### Among crystals that contain sulfur, a crystal with the wanted transverse speed of sound

This search covers 12 crystals that contain sulfur and looks for a transverse speed of sound of 2.19 km/s within 0.05 km/s, using Stillinger-Weber as implemented in LAMMPS for one candidate after another. The following table collects the mean nearest-neighbour distance of the candidates from earlier calculations.

| candidate | structure | mean nearest-neighbour distance (Å) |
|---|---|---|
| Cd2Hg2TeSeS2 | Amm2 | 2.583 |
| Cd2SeS | I-42d | 2.556 |
| Hg6Se5S | P3m1 | 2.607 |
| Cd7Se2S5 | R3m | 2.539 |
| Cd2SeS | R3m | 2.550 |
| Hg3TeSeS | Imm2 | 2.621 |
| Cd2TeS | P-4m2 | 2.620 |
| Zn3Cd3Te4SeS | P1 | 2.566 |
| ZnCd3TeSe2S | Cm | 2.520 |
| Hg8Te6SeS | Amm2 | 2.673 |
| ZnCd2HgSe2S2 | Aem2 | 2.483 |
| Zn5SeS4 | Imm2 | 2.357 |

Earlier results tell us that for crystals that contain sulfur, the transverse speed of sound is mostly lower when the mean nearest-neighbour distance is larger. That guides the choice here.

First up is Cd2SeS (R3m), with a result of 2.60 km/s. To bring the value down we choose a larger mean nearest-neighbour distance: Cd2TeS has 2.620 Å and gives 2.19 km/s. That meets the target of 2.19 km/s within the tolerance, and the search stops here.